# Tuning the mean nearest-neighbour distance of MoB2 (P6/mmm) by pressure

At which pressure does the mean nearest-neighbour distance of MoB2 (P6/mmm) come to 1.9327 Å, to within 0.0020 Å? Calculations with PBE in Quantum ESPRESSO 7.5 are used to find out. Settings other than 0, 5, 10, 15 and 20 GPa cannot be run.

The search starts at 0 GPa, with a result of 1.9688 Å. The last value is too high. Because pressure usually brings the atoms closer together, the search moves to 5 GPa. The result there is 1.9590 Å. A straight line through the last two runs reaches the target at about 18.4 GPa. The nearest available setting is 20 GPa, which gives 1.9330 Å. The deviation from the target is within the tolerance, which ends the search.